The minimum direct gap of crystals of space group C2/m and the search for a target value

This section identifies which of 9 crystals of space group C2/m has a minimum direct gap of 0.71 eV, within 0.10 eV. We calculated candidates one by one with PBE in GPAW. Structural relaxation had been done with LDA before these calculations. For each candidate, the table gives the known mean atomic mass.

```
candidate,mean atomic mass (u)
ScInN2,46.95
ZrSiGe2O8,32.71
ZnSnO3,46.42
SiGe2SnO8,35.00
Ga2O3,37.49
AlGaO3,28.94
Y6ScGaN8,47.51
TiO2,26.62
Y6ScInN8,50.33
```

For crystals of space group C2/m, earlier results show that the minimum direct gap is mostly smaller where the mean atomic mass is higher. The search made use of this.

For ZrSiGe2O8, the first candidate, the minimum direct gap is 2.33 eV. The result exceeds the target. ZnSnO3, with its higher mean atomic mass of 46.42 u, gives 0.92 eV. A linear estimate places the target near a mean atomic mass of 48.46 u. The closest remaining candidate is Y6ScGaN8, with 47.51 u, which gives 0.62 eV. This is the crystal that was sought.